Our candidates are 13 films with (101) faces that contain silicon. The goal is a surface energy of 1.350 J/m², within 0.040 J/m². Each calculation uses MACE-MPA-0 in MACE 0.3.16 and covers one crystal.

From earlier calculations, each candidate has a known mean nearest-neighbour distance. The table collects them.

\begin{tabular}{lrrr}
\hline
candidate & crystal structure & film & mean nearest-neighbour distance (Å) \\
\hline
TiNiSi4(101) & P4/mmm & 12.6 Å & 2.37 \\
SiO2(101) & rutile & 9.0 Å & 1.69 \\
MnSi2(101) & I4/mcm & 5.4 Å & 2.33 \\
Hf2Si(101) & I4/mcm & 10.0 Å & 2.70 \\
CoNiSi4(101) & P4/mmm & 12.4 Å & 2.30 \\
Ta2Si(101) & I4/mcm & 3.9 Å & 2.60 \\
Zr2Si(101) & I4/mcm & 6.2 Å & 2.70 \\
Co5Si3Ge2(101) & P4/mmm & 10.8 Å & 2.33 \\
LaFeSi(101) & P4/nmm & 10.5 Å & 2.47 \\
NbNiSi(101) & P4\_2/mmc & 9.9 Å & 2.35 \\
NiRuSi4(101) & P4/mmm & 6.4 Å & 2.33 \\
WSi2(101) & I4/mmm & 12.0 Å & 2.56 \\
CoPtSi4(101) & P4/mmm & 12.8 Å & 2.34 \\
\hline
\end{tabular}

We can lean on earlier results for films with (101) faces that contain silicon. In those, crystals with a larger mean nearest-neighbour distance mostly had a higher surface energy. The choice follows this trend.

First up is NbNiSi(101), with a surface energy of 1.522 J/m². This is too high, so we go to a crystal with a smaller mean nearest-neighbour distance. That is CoNiSi4(101), with 2.30 Å. Its result is 1.341 J/m². It meets the target within the tolerance. We have found our crystal.